Let's find a crystal among 10 crystals that contain selenium whose width of the top valence band is 2.3 eV, within 0.1 eV. We run the unnamed code with r2SCAN+rVV10 on one candidate at a time.

The mean atomic mass is known for each crystal on the list:

| candidate | mean atomic mass (u) |
|---|---|
| InSe (P-6m2) | 96.90 |
| GeSe (GeS type) | 75.80 |
| WSe2 (2H-MoS2 type) | 113.93 |
| Bi2Se3 (tetradymite) | 130.97 |
| GaSe (P6_3/mmc) | 74.35 |
| SnSe (GeS type) | 98.84 |
| Bi2Te2Se (R-3m) | 150.43 |
| SnSe2 (CdI2 type) | 92.22 |
| MoSe2 (2H-MoS2 type) | 84.63 |
| InSe (P6_3/mmc) | 96.90 |

Earlier results give a useful rule for crystals that contain selenium: where the mean atomic mass is higher, the width of the top valence band is mostly smaller. We let this guide the choice.

Our first choice is SnSe, and we get 1.5 eV. With the value below the target, GaSe is tried next for its lower mean atomic mass of 74.35 u. The result is 2.3 eV. This result is close enough to 2.3 eV, which makes it the crystal we were after.